For NiO (R-3m), the aim is a volume per atom of 8.985 Å³, within 0.010 Å³. The question is what biaxial strain in the (11-20) plane gets there, and PBEsol calculations in VASP 6.6.1 answer it. Runs are possible at 0, +1, +2 and +3 %, and at no other settings.

Starting at 0 %, the calculation gives 8.743 Å³. It is well established that stretching a crystal usually gives it more volume. Given that the current value is too low, +1 % is the natural next choice, and it yields 8.824 Å³. Drawing a straight line through the last two results points to roughly +3.0 %. The closest setting on offer, +3 %, yields 8.989 Å³. That meets the target within the tolerance, so no further runs are needed.

The table that follows gathers every run in this search, from first to last.

```
strain (%)  volume per atom (Å³)
0                          8.743
1                          8.824
3                          8.989
```